Our aim is a crystal with an effective electron mass of 1.60 mₑ, within 0.03 mₑ, among 14 crystals that contain selenium. We calculate candidates one after the other with PBE in SIESTA. A relaxation with r2SCAN provides the crystal structures for these calculations. The candidates and their band gaps, known from earlier calculations, appear in the table.

| candidate | structure | band gap (eV) |
|---|---|---|
| In2HgSe4 | I-4 | 0.81 |
| Cd2HgSeS2 | Cm | 0.51 |
| CaY4CdSe8 | F-43m | 1.32 |
| GaInHgSe4 | I-4 | 0.99 |
| Li2SeO4 | P2_1/c | 4.28 |
| Ga2HgSe4 | I-4 | 1.18 |
| Li8Se3SO16 | P1 | 4.33 |
| Mg3Zn3SeS5 | P3m1 | 2.09 |
| NaHSeO4 | P2_1/c | 3.72 |
| CaY2Se4 | spinel | 2.18 |
| Sc2GeTe2Se2 | I-4m2 | 0.42 |
| SrMoSe4 | I4_1/a | 0.37 |
| Li8SeS3O16 | P1 | 4.83 |
| MgCd3HgSe5 | Cm | 0.65 |

The choice follows a trend from earlier results for crystals that contain selenium: where the band gap is larger, the effective electron mass is mostly larger. First we calculate Cd2HgSeS2 and obtain 0.06 mₑ. The last value lies below the target, so the next candidate needs a larger band gap. We choose Li8SeS3O16 (4.83 eV), which gives 1.60 mₑ. With this result the crystal matches 1.60 mₑ, and the search stops after two runs.